Question: which of 10 crystals of space group Cm has a maximum zone-centre phonon frequency without LO shift of 797.7 cm⁻¹, within 20.0 cm⁻¹? The maximum zone-centre phonon frequency without LO shift is calculated with GFN1-xTB in tblite 0.8.0, one candidate at a time. The bulk modulus of each candidate is known from earlier calculations and listed below.

```
candidate,bulk modulus (GPa)
Si3PbC4,175.3
AlGa3In2P6,61.2
Al5GaP5N,71.0
Ga5InAs5P,61.1
Ga4SbAs5,62.6
Al5AsP4,69.4
WMo4S10,54.4
Al5GaAs5P,65.7
GaB3P2N2,158.1
Si5Ge8Sn3,72.8
```

Guide: among crystals of space group Cm, earlier results link a higher bulk modulus with a higher maximum zone-centre phonon frequency without LO shift in most cases.

1. The first candidate is WMo4S10. Its maximum zone-centre phonon frequency without LO shift comes out as 418.1 cm⁻¹.
2. Since the value is too low, the next candidate has a higher bulk modulus: Si3PbC4, with 175.3 GPa. Result: 799.1 cm⁻¹.

The search is over: this is the crystal sought. Total: two runs.